At what biaxial strain in the (001) plane does the density of BaPCl (Cc) reach 3.87 g/cm³, within 0.01 g/cm³? Calculations with PBEsol in VASP 6.6.1 answer this. Only -3, -2, -1 and 0 % are open to calculation.

The first run, at 0 %, gives 3.83 g/cm³.

The value so far is too low. Since stretching a crystal usually lowers its density, the next setting is −2 %. It gives 3.91 g/cm³.

A linear estimate from the last two points gives about −1.0 %. We run the closest available setting, −1 %, and get 3.87 g/cm³.

That is within the tolerance, so no further run is needed. Total: three runs.